Target for ZrSe2 (CdI2 type): a lattice parameter c of 5.92 Å, within 0.02 Å. I change the pressure and calculate each setting with r2SCAN+rVV10 in VASP. My runs have to be done at one of 0, 1.5, 3 and 4.5 GPa.

The first run, at 0 GPa, gives 6.19 Å. Result is too high. From physics, pressure usually shortens the lattice parameters. Next I ran 1.5 GPa, and it gave 6.03 Å.

The linear estimate from the last two runs is about 2.5 GPa. I used 3 GPa, the closest setting, and got 5.92 Å. Good enough: the result is within tolerance, and I made three runs in total.